It was to be found which of 15 crystals of two elements reaches an effective electron mass of 0.26 mₑ, within 0.01 mₑ. For this, the candidates were calculated one at a time with PBE+D3(BJ), using SIESTA 5.4.2. The table below gives the band gap for each candidate, as obtained in earlier calculations.

| candidate | structure | band gap (eV) |
|---|---|---|
| Na2Te | antifluorite | 2.284 |
| Si3N4 | P6_3/m | 4.120 |
| MgS | wurtzite | 3.515 |
| Li3Bi | Fm-3m | 0.363 |
| Na2Te3 | Cmce | 0.384 |
| Li2Te | antifluorite | 2.761 |
| Al2Se3 | P-3m1 | 0.400 |
| RbBr | rock salt | 4.432 |
| SrF2 | fluorite | 6.935 |
| ZnF2 | Pbcn | 4.007 |
| SnO | Pmn2_1 | 1.204 |
| MgCl2 | R-3m | 5.575 |
| AlN | wurtzite | 4.287 |
| Rb2Te | antifluorite | 2.037 |
| CaCl2 | R-3m | 5.063 |

Earlier results for crystals of two elements show that those with a larger band gap mostly have a larger effective electron mass, and this was used to guide the choice of candidates.

The first calculation was done for SrF2 and gave an effective electron mass of 0.50 mₑ. Too high a result was obtained, and the next candidate, ZnF2, was picked for its smaller band gap of 4.007 eV. Its result is 0.43 mₑ. The result exceeded the target, and Rb2Te, whose band gap was 2.037 eV, was chosen for its smaller band gap. It gave 0.29 mₑ. A straight line through the last two results puts the target at a band gap of about 1.615 eV. Of the candidates left, SnO comes nearest (1.204 eV), and it gave 0.31 mₑ. Against the rule of thumb, SnO took the result further from the target. Evidently the band gap is not the only thing that matters, and the search went on. To bring the result down, Al2Se3 was taken next, as its band gap of 0.400 eV is smaller. It gave 0.26 mₑ. This lies within the tolerance, and the search was stopped after five runs, with this crystal as the result.